A crystal with a given bulk modulus among crystals of space group Pmm2

We search 10 crystals of space group Pmm2 for a bulk modulus of 133.65 GPa, within 7.00 GPa. Each candidate is calculated in turn with MACE-MPA-0 in MACE 0.3.16.

Earlier calculations provide the volume per atom for all candidates. They are listed here.

```
candidate     volume per atom (Å³)
Fe3Co2Ni7                    11.19
Al2InBSb2P2                  23.46
MnCoPdPt                     14.19
Zn4TeSeS2                    23.28
SrZr2SnO6                    15.03
HfAg5Sn2                     19.67
VWCN                          9.61
Ni2AgAu                      14.66
HfNb2VN4                     10.51
Zn2Cd2GeSnO8                 12.81
```

Among crystals of space group Pmm2, earlier results link a larger volume per atom to a lower bulk modulus in most cases. We use this to choose.

A first calculation on VWCN gives 309.51 GPa. This is too high. A crystal with a larger volume per atom is next: HfAg5Sn2, with 19.67 Å³. It gives 79.59 GPa. To bring the value up, a crystal with a smaller volume per atom is chosen. This is SrZr2SnO6 (15.03 Å³), which gives 119.15 GPa. Linear estimate: a volume per atom of about 13.33 Å³. Nearest candidate left: Zn2Cd2GeSnO8, with 12.81 Å³. Result: 131.62 GPa. That is within the tolerance, so this crystal is the one sought. The search took four runs.